Question: which biaxial strain in the (100) plane gives Sn2SeS3 (Pm) a band gap of 0.898 eV, to within 0.010 eV? Runs with VASP at the PBE+D3(BJ) level settle it. Runs are available only at 0, +1, +2 and +3 %.

First result: 0.938 eV, at 0 %. With the first run at an extreme setting and its value too high, the search can only continue to one side. +1 % gives 0.904 eV. The target, 0.898 eV, is met within tolerance, and the search ends.